## Finding a crystal with a wanted surface energy among films with (11-20) faces

Using PBE in GPAW, we will calculate the surface energy of 12 films with (11-20) faces one by one until we find one at 0.689 J/m², allowing a deviation of 0.100 J/m².

Here is the mean nearest-neighbour distance of every candidate, taken from earlier calculations:

\begin{tabular}{lrrr}
\hline
candidate & crystal structure & film & mean nearest-neighbour distance (Å) \\
\hline
LiNbS2(11-20) & P6\_3/mmc & 5.1 Å & 2.415 \\
Na3I2Cl(11-20) & P-3m1 & 4.4 Å & 2.841 \\
GeC(11-20) & R-3m & 6.5 Å & 1.722 \\
ZnSnAs2(11-20) & P3m1 & 8.4 Å & 2.515 \\
NbVC(11-20) & P3m1 & 4.5 Å & 2.024 \\
TaFeN2(11-20) & P-6m2 & 7.4 Å & 2.037 \\
PtTe(11-20) & R-3m & 7.9 Å & 2.606 \\
MnCrTe2(11-20) & R3m & 8.9 Å & 2.665 \\
MoC(11-20) & WC type & 7.3 Å & 2.115 \\
Al(11-20) & hcp & 5.7 Å & 2.723 \\
Si3SnC4(11-20) & P3m1 & 4.8 Å & 1.863 \\
AlAs(11-20) & wurtzite & 8.1 Å & 2.447 \\
\hline
\end{tabular}

Here a trend helps: among films with (11-20) faces, a larger mean nearest-neighbour distance mostly goes with a lower surface energy, according to earlier results. This guides which candidate to try next. To start, we calculate NbVC(11-20) and obtain 3.006 J/m². That is too high, so next is a crystal with a larger mean nearest-neighbour distance: Na3I2Cl(11-20), at 2.841 Å. It gives 0.150 J/m². Using a straight line through the two latest results, the estimate is a mean nearest-neighbour distance of about 2.687 Å. Of the candidates left, MnCrTe2(11-20) (2.665 Å) is closest, and its result is 0.266 J/m². Next, we draw a straight line through the last two results. It meets the target near a mean nearest-neighbour distance of 2.023 Å, so we take TaFeN2(11-20), the closest remaining candidate at 2.037 Å, and get 1.672 J/m². From the last two results, a linear estimate points to a mean nearest-neighbour distance of roughly 2.476 Å. We try AlAs(11-20), whose mean nearest-neighbour distance of 2.447 Å is nearest, and obtain 0.630 J/m². That value is close enough to the target of 0.689 J/m², and this crystal is the one the search was after. It took five runs.